## Selecting from crystals that contain magnesium on the basis of density

From a pool of 15 crystals that contain magnesium, one candidate at a time is calculated with MACE-MPA-0 in MACE, with the goal of finding a density of 5.64 g/cm³ to within 0.10 g/cm³.

The table below lists the previously known mean atomic mass of each candidate.

| candidate | structure | mean atomic mass (u) |
|---|---|---|
| MgCd2O3 | Cm | 49.52 |
| SrMg2Bi2 | P-3m1 | 110.84 |
| Mg2SiH2O5 | Imm2 | 15.87 |
| MgGeO3 | R32 | 28.99 |
| MgZn3Te4 | Cm | 91.36 |
| LaMgScO4 | P4/nmm | 38.88 |
| LaMgScO4 | Aem2 | 38.88 |
| Mg5Zn2O7 | R-3m | 26.02 |
| KYMgN2 | P-4m2 | 36.06 |
| MgZnPbN2 | P2/c | 64.98 |
| Mg2ZnCdO4 | C2/m | 36.30 |
| MgSnAsP | R3m | 62.23 |
| MgSiN2 | I-42d | 20.10 |
| MgHgSe2 | P3m1 | 95.71 |
| Mg3Zn3Al3GaO12 | Cm | 27.81 |

Previous results for crystals that contain magnesium reveal a positive correlation: those with a higher mean atomic mass mostly exhibit a higher density. This informs the order of evaluation.

MgZn3Te4 is calculated first and gives 4.87 g/cm³. With the value too low, a higher mean atomic mass is sought, and SrMg2Bi2 (110.84 u) is selected. It returns 5.65 g/cm³. As this matches the target within the tolerance, the crystal sought has been found and the search terminates.